I looked for a crystal among 12 crystals that contain cadmium with a volume per atom of 25.327 Å³ within 0.700 Å³, calculating one candidate at a time with CHGNet 0.3.0+D3(BJ) in the chgnet package. Below is the mean atomic mass of each candidate, which is already known.

| candidate | mean atomic mass (u) |
|---|---|
| ZnCdSeS (P3m1) | 72.21 |
| Zn5CdO6 (Cm) | 44.61 |
| Cd4TeS3 (P-43m) | 84.18 |
| CdCu2SnSe4 (I-42m) | 84.26 |
| Ga2CdSnO6 (P-3m1) | 46.66 |
| CsCdF3 (cubic perovskite) | 60.46 |
| MgZn2CdO4 (Amm2) | 41.43 |
| Cd2TeS (P-4m2) | 96.12 |
| Cd2SeS (P3m1) | 83.96 |
| Cd2TeSe (P-4m2) | 107.85 |
| Mg2Zn3CdSe6 (P3m1) | 69.25 |
| Cd7HgS8 (Cm) | 77.75 |

Among crystals that contain cadmium, a higher mean atomic mass has mostly gone with a larger volume per atom in earlier results. That guided the choice here.

The first candidate is Cd2SeS, with a volume per atom of 26.947 Å³.

Since the value is too high, the next choice is Cd7HgS8, whose mean atomic mass is lower at 77.75 u. The result is 25.402 Å³.

That meets the target of 25.327 Å³, and the search stops after two runs.